The aim is to locate the strain along [11-20] under uniaxial stress for which the transverse strain of Ta5MoC3N3 (P3m1) comes to -0.463 % within 0.050 %, using PBEsol in Quantum ESPRESSO. Keep in mind that the available settings are limited to -2, -1, +1 and +2 %.

A first calculation at -1 % comes out at 0.236 %. At this point the result is too high. We know that a crystal that is stretched in one direction usually shrinks across it, so the search moves to +2 %, and that run gives -0.457 %. This is close enough to the target of -0.463 %, and the search ends after two runs.